# Tuning the volume per atom of Ba2TiSi2O8 (P4bm) by biaxial strain in the (100) plane

This workflow looks for the biaxial strain in the (100) plane that brings the volume per atom of Ba2TiSi2O8 (P4bm) to 13.956 Å³, allowing a deviation of 0.020 Å³, and answers the question with LDA calculations in Quantum ESPRESSO 7.5. Calculations are limited to a fixed set of settings, namely -2.25, -1.5, -0.75 and 0 %.

The initial run is made at -2.25 % and returns 13.702 Å³. The value obtained so far is too low. Because stretching a crystal usually gives it more volume, the search moves to -0.75 %, which gives 13.957 Å³. The result is within the tolerance, so the workflow accepts it and stops the search. Interpolation between the runs gives about -0.756 % as the setting for exactly 13.956 Å³.